This part looks for a crystal among 13 crystals that contain boron whose Young's modulus is 263.3 GPa, with a tolerance of 10.0 GPa. Candidates are calculated one after the other with PET-MAD-S 1.6, using UPET. From previous calculations, the mean nearest-neighbour distance is known for all of the candidates. These values are collected in the table.

```
candidate    structure  mean nearest-neighbour distance (Å)
Al5B2As5P2         R3m                                2.272
InBBiAs            R3m                                2.293
InBSbP             R3m                                2.188
SrB6             Pm-3m                                1.900
Al3InB2N6         P3m1                                1.747
InBSbAs            R3m                                2.300
AlBSbAs             Cm                                2.264
B4SbAs2P           R3m                                2.052
AlInB6As4P4         P1                                2.070
AlB3SbP3          Amm2                                2.084
B5PN4              R3m                                1.585
AlGaBP3           Imm2                                2.200
MgTiB4            Immm                                1.972
```

Among crystals that contain boron, the Young's modulus has mostly been found to decrease as the mean nearest-neighbour distance becomes larger in earlier results, so this helped decide which candidate to try next. The search starts with AlBSbAs, which gives 119.0 GPa. The result lies below the target, so B4SbAs2P is tried next, as its mean nearest-neighbour distance is smaller (2.052 Å). It gives 264.3 GPa. Since this lies within the tolerance, this crystal is the one being searched for.